Search among crystals of two elements for a target elastic constant C12

This section searches 12 crystals of two elements for an elastic constant C12 of 74.45 GPa, within 4.00 GPa. Each candidate is calculated in turn with PBEsol in GPAW. Earlier calculations give the volume per atom for every candidate. They are listed below.

```
candidate    structure  volume per atom (Å³)
CaO          rock salt                  13.6
LiIn3       Cu3Au type                  22.2
AgRu3           P4/mmm                  14.2
GeSn       zinc blende                  28.5
LuBi         rock salt                  28.8
CaPd2      cubic Laves                  18.4
SnP          rock salt                  20.9
LiC           I4_1/acd                  11.7
FePt         CsCl type                  13.8
VS              I4_1md                  12.9
TlBr         CsCl type                  29.8
BP         zinc blende                  11.6
```

Among crystals of two elements, a larger volume per atom mostly goes with a lower elastic constant C12. The search uses this to pick candidates.

The search starts with VS. The result is 114.03 GPa.

The result is too high. So the search turns to a larger volume per atom. The choice is CaPd2, at 18.4 Å³. Its result is 87.76 GPa.

A straight line through the last two results puts the target at a volume per atom of about 21.2 Å³. Among the remaining candidates, SnP comes nearest, at 20.9 Å³. It gives 31.57 GPa.

The volume per atom of the wanted crystal is expected between 18.4 Å³ and 20.9 Å³. This follows from the results so far and the rule used in the search. No untried candidate falls between these values. The search closes after three runs. The nearest result is that of CaPd2, at 87.76 GPa.